## Target lattice parameter a of Si2GeC (Pmn2_1): determination of the share of Si replaced by In

Target: a lattice parameter a of 3.288 Å for Si2GeC (Pmn2_1), within 0.010 Å, set by share of Si replaced by In. Runs use SevenNet-0 in SevenNet. The choice of setting is restricted to 0, 6.25, 12.5 and 25 %.

The first run, at 25 %, gives 3.443 Å.

Since the first run, at an extreme setting, came out too high, only the settings on one side remain. Setting 12.5 % follows and gives 3.358 Å.

A linear estimate from the last two runs puts the target near 2.2 %. The closest setting available is 0 %, which gives 3.230 Å.

By a straight line through the last two results, the target lies at about 5.7 %. Run at the nearest setting, 6.25 %: 3.293 Å.

The result is within the tolerance, so the search stops here, after four runs.